The target is a volume per atom of 11.76 Å³ for GaAlN2 (P3m1), with a tolerance of 0.04 Å³. We vary the biaxial strain in the (0001) plane and calculate each setting with RPBE in VASP. We can run the calculation at -2.4, -1.2, 0, +1.2 and +2.4 %, and at no other setting.

Our starting point is 0 %, which gives 11.41 Å³. The result so far is too low, and stretching a crystal usually gives it more volume. On that basis the search continues with +1.2 %, which returns 11.62 Å³.

The last two points, joined by a straight line, suggest about +2.0 %. We take the nearest available setting, +2.4 %, which gives 11.84 Å³. Neither +1.2 % nor +2.4 % gives a result within the tolerance, although the target of 11.76 Å³ lies between them and they are adjacent among the available settings. The closer of the two is +2.4 %, with 11.84 Å³. Drawing a straight line between their results gives an estimate of about +2.0 % for the target.